I look for a minimum direct gap of 2.9 eV, within 0.2 eV, among 11 crystals that contain indium. The calculations are done with HSE06@PBE in GPAW 26.7.0, one crystal at a time. The crystal structures had been relaxed beforehand with a different method, r2SCAN.

What I have to start with is the mean atomic mass of each candidate, listed below.

```
candidate        structure  mean atomic mass (u)
ZnIn2Se4              Aem2                  87.3
InP3O9                  Cc                  27.1
AlGaIn4N6               Cm                  53.3
Cs3RbLi2In2Cl12        R3m                  57.7
YAlInN3               Imm2                  45.5
In6AsP5               C222                  76.6
Ga3InAs4             I-42m                  78.0
AlGaIn6Te8            Amm2                 112.9
AlGa2In3P6              Pm                  58.1
MgHfIn2O6            P-3m1                  52.8
LaAl2InO6              R32                  40.4
```

Within crystals that contain indium, earlier results point to a trend: the mean atomic mass and the minimum direct gap mostly move in opposite directions. I choose the next candidate with this in mind. To begin, I calculate AlGaIn6Te8 and obtain a minimum direct gap of 0.6 eV. Too low, then. I move to Ga3InAs4, whose mean atomic mass is lower at 78.0 u, and get 0.9 eV. That is too low, so I turn to a crystal with a lower mean atomic mass: MgHfIn2O6, at 52.8 u. It gives 3.0 eV. This is close enough to the target of 2.9 eV, so I stop here with this crystal after three runs.